For CaAs3 (C2/m), we look for the share of As replaced by P at which the mean nearest-neighbour distance equals 2.39 Å to within 0.01 Å. Each run uses r2SCAN in VASP 6.6.1. We can run the calculation at 0, 16.7, 66.7, 83.3 and 100 %, but not at any other setting.

Starting from 16.7 %, the calculation returns 2.52 Å. The first value is too high, and one point gives no direction. The run at 66.7 % returns 2.42 Å.

Drawing a straight line through the last two points gives about 82 %. The nearest setting we can use, 83.3 %, yields 2.39 Å. With this, the target is met and the search is complete.